Find the share of Al replaced by Ga at which AlP (zinc blende) has a volume per atom of 20.28 Å³, within 0.01 Å³. The runs use r2SCAN in VASP. Only the settings 0, 25, 50, 75 and 100 % can be used for runs.

We begin at 0 % and obtain 20.48 Å³.

An end setting was used first and its value is too high. Only one side is left to search, and 50 % comes next, with 20.40 Å³.

Not far enough yet. The next run, further along at 75 %, gives 20.34 Å³.

A straight line through the last two runs reaches the target at about 100 %. The nearest available setting is 100 %, which gives 20.28 Å³.

The result meets the target 20.28 Å³ within the tolerance, so no further run is needed.